## Screening of crystals of space group I4/mmm by density

To find which of 8 crystals of space group I4/mmm has a density of 5.88 g/cm³ within 0.10 g/cm³, calculations with PET-OMat-S in UPET were carried out candidate by candidate. Each candidate's mean atomic mass, known beforehand, is shown below.

```
candidate  mean atomic mass (u)
Al4Ag                        43
Sr2MoO4                      48
CeAg2Ge2                    100
Cd4SnSe5                     96
Sc3Ga2N5                     34
BaYAs                       100
NbGa3                        76
Sc3Al2N5                     26
```

The selection was guided by earlier results for crystals of space group I4/mmm, in which a higher mean atomic mass is mostly accompanied by a higher density.

The search was begun with Sc3Ga2N5, for which 5.21 g/cm³ was obtained. This result is too low, so a candidate with a higher mean atomic mass was taken next: Sr2MoO4, with a mean atomic mass of 48 u. It gave 5.33 g/cm³. As the value fell short of the target, NbGa3, whose mean atomic mass is higher at 76 u, was calculated next and gave 7.78 g/cm³. A mean atomic mass between 48 u and 76 u was indicated for the wanted crystal by the results obtained so far and by the rule that guided the search. No remaining candidate has a mean atomic mass within that range, and the search was concluded with no crystal found after three runs. The closest value among the crystals examined was 5.33 g/cm³, for Sr2MoO4.